Calculations with PBE+D3(BJ) in GPAW 26.7.0 determine at which share of Se replaced by Te the effective electron mass of In6Se5S (Cm) reaches 0.13 mₑ within 0.01 mₑ. Computations were restricted to 0, 60, 80 and 100 %.

The first run, at 60 %, gives 0.16 mₑ. This is too high, and one run does not show which way to go, so a second run is made at 80 %. It gives 0.13 mₑ. This meets the target within tolerance, which ends the search.